This part looks for the biaxial strain in the (0001) plane that gives ZnS (wurtzite) a volume per atom of 19.5 Å³, within 0.1 Å³. All runs use PET-OMat-S+D3(BJ) in UPET. We can only run the calculation at 0, +1, +2 and +3 %.

The first run, at +2 %, gives 20.0 Å³.

So far the result is too high. We know that stretching a crystal usually gives it more volume, and that points the search toward 0 %. The run with 0 % gave 19.5 Å³. That is within the tolerance, so the search stops here.